**Strain along [100] under uniaxial stress needed for Ta2O5 (Cmmm) to reach a target transverse strain**

The task was to find the strain along [100] under uniaxial stress at which the transverse strain of Ta2O5 (Cmmm) reached -0.37 %, within 0.09 %. This was determined with PET-OMat-S calculations in UPET. Runs were restricted to -3, -1.5, +1.5 and +3 %.

The starting point was +3 %. The result was -0.82 %. The last result was too low. The next setting, +1.5 %, was chosen on the side indicated by the fact that a crystal that is stretched in one direction usually shrinks across it. It gave -0.43 %. That value lay within the tolerance, and the search was closed.